# The biaxial strain in the (0001) plane that gives MgSiAs2 (R-3m) a chosen maximum zone-centre phonon frequency without LO shift

At which biaxial strain in the (0001) plane does the maximum zone-centre phonon frequency without LO shift of MgSiAs2 (R-3m) reach 266.7 cm⁻¹? A deviation of 2.0 cm⁻¹ is allowed. The runs use PBEsol in VASP. The settings at which a calculation may be performed are restricted to 0, +1, +2 and +3 %.

Start at +3 %. The result is 281.8 cm⁻¹. An end setting was tried first, and the value was too high. The remaining settings all lie on one side of it. Next comes +1 %, which gives 262.8 cm⁻¹. Now the target is enclosed by the runs at +1 % and +3 %. The next setting, +2 %, sits between them. It gives 272.2 cm⁻¹. The search ends without a match. +1 % and +2 % are neighbouring settings. Their results bracket 266.7 cm⁻¹. Both miss the tolerance. +1 % comes closest, with 262.8 cm⁻¹. Linear interpolation puts the target at about +1.4 %.